Which of these 10 crystals that contain titanium has a volume per atom of 15.0 Å³, within 0.2 Å³? We find out by calculating volume per atom for one candidate after another with r2SCAN in GPAW.

For guidance, this is the known mean atomic mass of each candidate:

| candidate | structure | mean atomic mass (u) |
|---|---|---|
| Ti3VSi8 | Amm2 | 35 |
| TiPd | Pmma | 77 |
| TiF2 | fluorite | 29 |
| HfTiWC | P-6m2 | 106 |
| TiTaNb2Cu4 | P4mm | 84 |
| SrTiO3 | I4/mcm | 37 |
| Zr3Ti2Si3 | P6_3/mcm | 57 |
| TiCu2W | P4mm | 90 |
| TiN | zinc blende | 31 |
| TiW | R3 | 116 |

For crystals that contain titanium, a higher mean atomic mass has mostly gone with a larger volume per atom in earlier results, so that's a useful guide here. Starting with TiW, the result is 16.3 Å³. The value being too high, the search turns to TiCu2W, which has a lower mean atomic mass (90 u). Its calculated value is 14.0 Å³. The linear estimate from the last two results says mean atomic mass should be about 101 u. We take HfTiWC, with 106 u, the closest left, and get 15.1 Å³. This crystal fits, and the search ends after three runs.